The target is a minimum direct gap of 2.031 eV for Ba2SO (R-3m), with a tolerance of 0.007 eV. We vary the biaxial strain in the (0001) plane and compute each setting with PBEsol in FLEUR MaX-R8.1. Runs are possible only at -1, 0, +1 and +2 %, and the search therefore stays within this set.

Starting at 0 %, we find 1.984 eV. The result falls short of the target. We test -1 % to learn which way the value moves and get 1.932 eV. From a linear estimate through the last two points, the target lies at about +0.9 %. At the nearest setting, +1 %, we find 2.030 eV. This lies within the tolerance, and the search ends after three runs.